The task is to find the strain along [100] under uniaxial stress that brings the transverse strain of LaScTa2O8 (Cm) to 0.20 %, within 0.03 %. Each run is a PBEsol calculation in VASP 6.6.1. Runs are available only at -2, -1, +1 and +2 %.

The starting point is +1 %. There the value is −0.16 %. At this point the value is too low. A known fact helps here: a crystal that is stretched in one direction usually shrinks across it. It points the search toward −1 %. The value for −1 % is 0.18 %. That result is close enough to the target of 0.20 %. The search stops here.